Goal: pick, from 10 crystals of space group R-3m, a crystal with a band gap of 1.38 eV within 0.20 eV. The band gap comes from HSE03 runs in the unnamed plane-wave code, one candidate at a time. The structures are relaxed with PBEsol first and then used as they are.

Each candidate's mean atomic mass is already known and appears below.

| candidate | mean atomic mass (u) |
|---|---|
| MgCuO2 | 30.0 |
| GaP | 50.3 |
| LiCoO2 | 24.5 |
| CdSnTe2 | 121.6 |
| LiRhO2 | 35.5 |
| ScTlSe2 | 101.8 |
| NiO | 37.3 |
| Mg6As3P | 40.2 |
| MgNiO2 | 28.7 |
| GaTlSe2 | 108.0 |

For crystals of space group R-3m, earlier results link a higher mean atomic mass to a smaller band gap in most cases, and the search follows this trend.

First, ScTlSe2 yields 0.82 eV.

The value undershoots, so we select GaP, whose mean atomic mass of 50.3 u is lower. This gives 1.29 eV.

The result lies within the tolerance, so this is the crystal we look for, found after two runs.